Selection among films with (100) faces that contain sulfur by work function

This section describes a search among 11 films with (100) faces that contain sulfur for one whose work function equals 4.191 eV, within 0.050 eV. Each candidate is calculated individually with PBEsol in Quantum ESPRESSO. Earlier calculations provide the mean nearest-neighbour distance for every candidate, as summarised in the following table.

```
candidate        crystal structure                    film  mean nearest-neighbour distance (Å)
Pb3Se2S(100)                  Immm                   6.4 Å                               2.9029
Nb3W3S2O10(100)                  –  10 Å, S at the surface                               2.0362
Pd4S(100)                  P-42_1c                   7.7 Å                               2.2743
Pb6SeS5(100)                  C2/m                  18.9 Å                               2.8437
Ir2SO3(100)                      –   9 Å, S at the surface                               1.9972
BaFe2S2O(100)                 Pmmn                   7.7 Å                               2.0734
TlFeNiS2(100)                I-4m2                   5.5 Å                               2.2843
VS2(100)                    rutile                  14.2 Å                               2.2415
HfSiS(100)                  P4/nmm                   8.8 Å                               2.5426
VBS4(100)                      I-4                  12.6 Å                               1.9444
PdSeS(100)                  Pca2_1                   5.7 Å                               2.2519
```

Among films with (100) faces that contain sulfur, a larger mean nearest-neighbour distance has mostly been found together with a smaller work function in earlier results, and the search is directed accordingly.

The first calculation is carried out for VBS4(100) and yields a work function of 5.265 eV. As the result is too high, a candidate with a larger mean nearest-neighbour distance is taken next. For HfSiS(100) (2.5426 Å), the calculation gives 4.607 eV. Since the result exceeds the target, the next candidate should have a larger mean nearest-neighbour distance. Pb6SeS5(100), at 2.8437 Å, is selected and yields 4.210 eV. This crystal is therefore the one sought, and the search ends after three runs.